# Identifying one of the crystals of space group R-3m that contain phosphorus with a specified elastic constant C11

Of 17 crystals of space group R-3m that contain phosphorus, the one whose elastic constant C11 equals 85.5 GPa to within 10.0 GPa is to be identified. Calculations are done singly, with PET-OMat-S using UPET. Earlier calculations provide the mean nearest-neighbour distance for every candidate, as given in the following table.

\begin{tabular}{lr}
\hline
candidate & mean nearest-neighbour distance (Å) \\
\hline
ScTaP2Cl2 & 2.56 \\
Ni3Ag2P & 2.42 \\
SrP2C & 2.02 \\
Hf2PN & 2.38 \\
Zn6AsP3 & 2.48 \\
Cu2PI & 2.53 \\
Al2PCl & 2.62 \\
K4SnP2 & 3.03 \\
Sr2PCl & 3.07 \\
Cu6AsP3 & 2.33 \\
Zr2PN & 2.41 \\
Fe2PI & 2.41 \\
Ga2AsP & 2.60 \\
Al2AsP & 2.57 \\
In2SbP & 2.86 \\
Y5P2N3 & 2.56 \\
K4CdP2 & 2.94 \\
\hline
\end{tabular}

The choice is guided by a trend seen in earlier results for crystals of space group R-3m that contain phosphorus: where the mean nearest-neighbour distance is larger, the elastic constant C11 is mostly lower.

1. For Cu2PI, the first candidate, the calculation gave 109.9 GPa.
2. As the value is too high, the search moved to a larger mean nearest-neighbour distance, choosing Ga2AsP (2.60 Å). The calculation gave 125.4 GPa.
3. The rule of thumb did not hold for Ga2AsP, whose result lies further from the target. The mean nearest-neighbour distance alone is not decisive, so the search proceeds. As the value is too high, the search moved to a larger mean nearest-neighbour distance, choosing Al2PCl (2.62 Å). The calculation gave 76.2 GPa.

This identifies the crystal in question, and no further candidates were examined.